The target is a volume per atom of 9.949 Å³ for ScAlO3 (R3c), to within 0.020 Å³. The setting varied is biaxial strain in the (0001) plane, and each run uses PBEsol in VASP. Runs exist for -1.6, -0.8, 0, +0.8 and +1.6 % only.

The first run, at 0 %, gives 9.752 Å³.

The value so far is too low. Since stretching a crystal usually gives it more volume, the next setting is +1.6 %, on the side this points to. It gives 9.943 Å³.

That result meets the target of 9.949 Å³ within the tolerance, so no further runs are needed.